The question here is at which pressure the volume per atom of MnPtSn (half-Heusler) reaches 19.4 Å³, within 0.1 Å³. I answer it with calculations using PBE in VASP 6.6.1. The setup allows runs at 0, 3, 6 and 12 GPa, with no settings in between or beyond these.

The run at 0 GPa comes out at 20.0 Å³. So far the result is too high. It is known that pressure lowers the volume per atom. That points to 3 GPa as the next setting, and it gives 19.4 Å³. That is close enough to the target of 19.4 Å³, and the search stops after two runs.